FeNiPt (P3m1): volume per atom against biaxial strain in the (11-20) plane

Which biaxial strain in the (11-20) plane brings the volume per atom of FeNiPt (P3m1) to 13.240 Å³, within 0.020 Å³? MACE-MPA-0 calculations in MACE 0.3.16 give the answer. Settings are limited to -0.8, 0, +0.8 and +1.6 %.

At +0.8 %, the first run gives 13.362 Å³. The current result is too high. This points to −0.8 %, because stretching a crystal usually gives it more volume, and the run at −0.8 % gives 13.125 Å³. The linear estimate from the last two runs is about −0.02 %, so the next run is at 0 %, the nearest setting: 13.239 Å³. With this result inside the tolerance, the search is complete.